Using r2SCAN+D3(BJ) in GPAW, we search for the pressure at which the lattice parameter b of P4S5 (P2_1/m) lies within 0.03 Å of 10.28 Å. We are restricted to the settings 0, 1, 2 and 3 GPa, and no other runs can be performed.

Our first run is made at 0 GPa, and it gives 10.83 Å. At this stage the value is too high. It is known that pressure usually shortens the lattice parameters, and so the setting 2 GPa should bring the value closer to the target. The run gives 10.42 Å. If the last two results are joined by a straight line, the target falls at about 2.7 GPa. We calculate at 3 GPa, the available setting nearest to it, and get 10.28 Å. The result lies within the tolerance, and the search for 10.28 Å is complete after three runs.